# Searching over biaxial strain in the (0001) plane for a target band gap in Al2GaInN4 (P3m1)

I looked for the biaxial strain in the (0001) plane at which Al2GaInN4 (P3m1) has a band gap of 1.09 eV, allowing 0.01 eV either way, and used PBE in Quantum ESPRESSO 7.5 for every run. Runs can be done at -2, -1, 0, +1 and +2 % and at no other setting.

The search began at 0 %, with a result of 1.20 eV. The value is too high, and one run alone does not show the direction. A second run at -2 % gave 1.09 eV. Since this lies within the tolerance, no further runs were needed. The search took two runs in total.